At which biaxial strain in the (0001) plane does the in-plane stress of TaSi4C5 (P3m1) reach -3.357 GPa, within 0.700 GPa? Calculations with PET-OMat-S in UPET answer this. Calculations are available only at the following settings: -1.5, -0.75, +0.75 and +1.5 %.

At -1.5 %, the starting point, the result is -7.491 GPa. The value so far is too low. Since more stretching needs more tensile stress, the next setting lies on the side that corrects this, and it is +0.75 %. It gives 3.099 GPa.

A straight line through the last two points meets the target at about -0.62 %. The nearest available setting, -0.75 %, yields -3.753 GPa. The result meets the target of -3.357 GPa within the tolerance, which ends the search after three runs.

The following table summarizes the runs just described, listed in the order in which they were made.

| strain (%) | in-plane stress (GPa) |
|---|---|
| -1.5 | -7.491 |
| 0.75 | 3.099 |
| -0.75 | -3.753 |